For ZrO2 (P2_1/c), the share of Zr replaced by W is varied until the lattice parameter b equals 4.4957 Å within 0.0400 Å. All runs use PBEsol in the unnamed code. Calculations are possible at 0, 25, 50, 75 and 100 % and at no other setting.

At 25 %, the first result is 5.1415 Å. The result exceeds the target. To learn the direction, a second run is made at 75 %. It gives 4.7448 Å.

Progress was made in the right direction, but more is needed. A run at 100 % gives 4.5036 Å. This is close enough to the target. The search was completed in three runs.